In this exercise I search 10 crystals that contain iridium for a volume per atom of 14.59 Å³, within 0.20 Å³, calculating one candidate at a time with PBE in VASP.

The mean atomic mass of each candidate is already known and listed below.

```
candidate           mean atomic mass (u)
Mn2Ir5GeP2 (Pbam)                 120.56
Co3Ir (Cu3Au type)                 92.25
Fe5Rh4Ir (P4/m)                    88.31
VIrSi (P-62m)                      90.42
HfIrMo2O8 (C2/m)                   57.55
Ir3Sn2S2 (R-3m)                   125.46
Ir3RuO8 (R-3)                      67.14
Li2IrMoO6 (R-3)                    39.80
Li4IrRuO6 (C2)                     34.75
HfNiIrSi2 (I-4m2)                  97.11
```

Among crystals that contain iridium, earlier results show that a higher mean atomic mass mostly comes with a larger volume per atom. So I use the mean atomic mass to decide which candidate to try.

My first calculation is for Fe5Rh4Ir, which gives 13.63 Å³.

Since the value is too low, I move to HfNiIrSi2, whose mean atomic mass is higher at 97.11 u. The result is 14.62 Å³.

This is the crystal I was looking for, so the search ends after two runs.